At which biaxial strain in the (001) plane does the in-plane stress of Ba2TiSnO6 (P4mm) come to 2.5 GPa within 0.3 GPa? This was determined from a series of PBE calculations performed with GPAW. Runs are available at -1, -0.5, +0.5 and +1 % and at no other settings.

A calculation at -1 % gives a value of -2.9 GPa. Given that more stretching needs more tensile stress, and that the value found so far is too low, the search continues at +0.5 %. The result there is 1.4 GPa. The last two values, joined by a straight line, point to about +0.88 %. Since +1 % is the closest available setting, it was used next and gives 2.7 GPa. This lies within the tolerance, and the search ends here.